The question: at which pressure does the mean nearest-neighbour distance of ReMoTeSe3 (P3m1) reach 2.562 Å, within 0.001 Å? Calculations with rev-vdW-DF2 in VASP answer it. Runs are available only at 0, 1.5, 3 and 6 GPa.

The search starts at 0 GPa, which gives 2.567 Å. So far the value is too high. We know that pressure usually brings the atoms closer together. The search therefore moves to 3 GPa. The result is 2.557 Å. By a linear estimate, the target lies at about 1.5 GPa. The nearest setting available is 1.5 GPa, which yields 2.562 Å. The target was 2.562 Å. This result lies within the tolerance, so we stop after three runs.